### Searching crystals of space group I422 for a set elastic constant C33

Among 15 crystals of space group I422, the aim was an elastic constant C33 of 39.6 GPa to within 7.0 GPa. Each candidate was calculated in turn with PET-OMAD-S in UPET.

Earlier calculations had given the formation energy for every candidate, as listed below.

| candidate | formation energy (eV/atom) |
|---|---|
| Al4CuIr | -0.42 |
| Hf4ZnSi | -0.47 |
| Al4CuRh | -0.45 |
| In4CuAg | -0.02 |
| Ta4BC | -0.38 |
| Na4MgAg | 0.05 |
| AuRhPb4 | -0.05 |
| ZnAl4Cu | -0.06 |
| Al4CuRu | -0.33 |
| HgRhPb4 | 0.01 |
| ZnAl4Pd | -0.29 |
| Na4MgCu | 0.17 |
| KNaAl2Te4 | -0.70 |
| Al4CuAu | -0.20 |
| ZnAl4Pt | -0.36 |

We relied on a trend seen earlier for crystals of space group I422, where those with a higher formation energy mostly had a lower elastic constant C33.

We started with Hf4ZnSi, which gave 173.4 GPa. The result was above the target, so ZnAl4Cu came next, at a higher formation energy of -0.06 eV/atom. It gave 146.6 GPa. Too high: the next choice was Na4MgAg, whose formation energy was higher at 0.05 eV/atom. The result was 36.1 GPa. This was the crystal the search had been looking for, found after three runs.